Among 10 crystals that contain sulfur, a crystal with a density of 5.32 g/cm³ within 0.20 g/cm³ is sought. The density is obtained for one candidate after another from HF calculations in VASP. The table below lists the known mean atomic mass for each candidate.

| candidate | structure | mean atomic mass (u) |
|---|---|---|
| CdS | zinc blende | 72.2 |
| ZnS | zinc blende | 48.7 |
| MgS | zinc blende | 28.2 |
| BaS | rock salt | 84.7 |
| CdS | rock salt | 72.2 |
| HgS | zinc blende | 116.3 |
| PbS | rock salt | 119.6 |
| BeS | zinc blende | 20.5 |
| PbS | CsCl type | 119.6 |
| MgS | WC type | 28.2 |

For crystals that contain sulfur, earlier results indicate that the density is mostly higher where the mean atomic mass is higher. This trend is used to select the next candidate.

Starting with PbS (CsCl type), the calculation yields a density of 7.54 g/cm³. The result lies above the target, so CdS (rock salt) is taken next because of its lower mean atomic mass of 72.2 u. It gives 5.45 g/cm³. This crystal matches the target of 5.32 g/cm³ within the tolerance. The search ends after two runs.